Our target is a band gap of 0.732 eV, with a tolerance of 0.100 eV. The candidates are 9 films with (110) faces. We compute their band gaps one by one with r2SCAN in the unnamed code.

The table lists the mean nearest-neighbour distance of each candidate. These values come from earlier calculations.

| candidate | crystal structure | film | mean nearest-neighbour distance (Å) |
|---|---|---|---|
| WSiO4(110) | I4_1md | 8.7 Å | 1.73 |
| CuPd(110) | CsCl type | 14.7 Å | 2.57 |
| ZnCN2(110) | I-42d | 12.4 Å | 1.40 |
| MoSiGe(110) | I4mm | 6.9 Å | 2.56 |
| AlRh(110) | CsCl type | 8.5 Å | 2.53 |
| In5Sb3P2(110) | – | 12 Å, P at the surface | 2.70 |
| BAs(110) | zinc blende | 8.5 Å | 2.03 |
| HfO2(110) | P4_2/mnm | 13.8 Å | 2.01 |
| V2Cd2O7(110) | C2/m | 5.5 Å | 1.79 |

Earlier results give us a guide for films with (110) faces. In them, the mean nearest-neighbour distance and the band gap mostly move in opposite directions. So a larger mean nearest-neighbour distance points to a smaller band gap. The first candidate is CuPd(110). Its band gap comes out as 0.000 eV. The result falls short of the target. The next candidate should have a smaller mean nearest-neighbour distance. We take AlRh(110), whose mean nearest-neighbour distance is 2.53 Å, and obtain 0.000 eV. Too low. Next comes BAs(110), with a smaller mean nearest-neighbour distance of 2.03 Å. It yields 0.696 eV. The value matches the target within the tolerance. This crystal is the one sought, found after three runs.